The aim is the share of S replaced by N at which Cu3SbS4 (I-42m) has a distance to the site's neighbours of 2.1654 Å, within 0.0700 Å. Runs with PBEsol in the unnamed plane-wave code are used to find it. The available settings are limited to 0, 6.25, 12.5 and 25 %.

The first run, at 6.25 %, gives 1.9662 Å. Since the value is too low and its trend unknown, the next run goes to 0 % and gives 2.3125 Å. The search ends without a match. The target of 2.1654 Å lies between the results for 0 % and 6.25 %, which are adjacent settings. Neither is within the tolerance. The nearer one is 0 %, with 2.3125 Å, and linear interpolation puts the target at about 2.7 %.